## Finding the right share of Sn replaced by Ge for the band gap of SnSe (Pnma)

In this part we want to find the share of Sn replaced by Ge at which the band gap of SnSe (Pnma) reaches 0.775 eV, within 0.002 eV. To answer this we ran calculations with LDA in GPAW 26.7.0 with local orbitals. The structures we used were relaxed beforehand with a different method, r2SCAN+rVV10. Our choice was restricted to the settings we could actually run, which were 0, 25, 62.5, 87.5 and 100 %.

The run at 0 % comes out at 0.578 eV. The value from the first run, at the extreme setting, was too low. With only one direction left to go, we moved on to 62.5 %. This run gave 0.683 eV.

Since the last step helped but did not reach the target, we continued to 87.5 %, which gives 0.768 eV. The last step went the right way but not far enough, so we went on to 100 %. It gives 0.774 eV. This is close enough to 0.775 eV, and we are done after four runs.